The task is to find, among 12 sheets that contain bromine, one with an electron affinity of 4.70 eV, within 0.04 eV. Candidates are calculated one by one with PBE in GPAW 26.7.0. Structures: relaxed first with PBEsol, a separate method. Below is the band gap for each candidate, taken from earlier calculations.

<table>
<tr><th>candidate</th><th>band gap (eV)</th></tr>
<tr><td>GeIBr</td><td>2.01</td></tr>
<tr><td>MgHgBr4</td><td>2.30</td></tr>
<tr><td>MgZnBr4</td><td>3.89</td></tr>
<tr><td>Pb2BrN</td><td>1.00</td></tr>
<tr><td>MnCdBr3Cl</td><td>1.73</td></tr>
<tr><td>MnCdBr4</td><td>1.64</td></tr>
<tr><td>MgMnBr4</td><td>1.96</td></tr>
<tr><td>GeBr2</td><td>2.34</td></tr>
<tr><td>CrBr2Cl</td><td>1.67</td></tr>
<tr><td>CrBr3</td><td>1.67</td></tr>
<tr><td>MnCdBr2Cl2</td><td>1.86</td></tr>
<tr><td>MgCdBr4</td><td>3.71</td></tr>
</table>

Earlier data on sheets that contain bromine help here. Those with a larger band gap tend to have a smaller electron affinity. So the band gap points to the next candidate. The search begins with CrBr3, whose electron affinity is 4.48 eV. The value falls short. The choice moves to a smaller band gap: Pb2BrN, at 1.00 eV. It gives 4.70 eV. This is the crystal that was sought.